## Crystals of space group Pmmm: a search by formation energy

Goal: a formation energy of −2.532 eV/atom, within 0.100 eV/atom. Candidates: 14 crystals of space group Pmmm. Method: PBE in Quantum ESPRESSO 7.5, one candidate per run.

The candidates and their known mean atomic mass are listed here.

| candidate | mean atomic mass (u) |
|---|---|
| FeCoNiPt | 92.14 |
| Fe2CoAu | 91.90 |
| TaNbRu2 | 119.00 |
| ZrHfSi2 | 81.47 |
| FeNiAuPt | 126.65 |
| Ni2CuIr | 93.29 |
| Sc2AlInN4 | 35.97 |
| ZnFeO2 | 38.31 |
| TiNbV2O8 | 30.89 |
| Nb8C3N5 | 53.08 |
| ScTaH2 | 56.98 |
| TaCoRhIr | 133.75 |
| TiTa2NbO8 | 52.56 |
| PdPtS2 | 91.41 |

We choose by mean atomic mass. For crystals of space group Pmmm, a higher mean atomic mass has mostly gone with a higher formation energy. We begin with ZrHfSi2 and get −0.503 eV/atom. That is too high. So a crystal with a lower mean atomic mass is next: TiNbV2O8, with 30.89 u. It gives −2.562 eV/atom. So this is the crystal we wanted. It meets −2.532 eV/atom.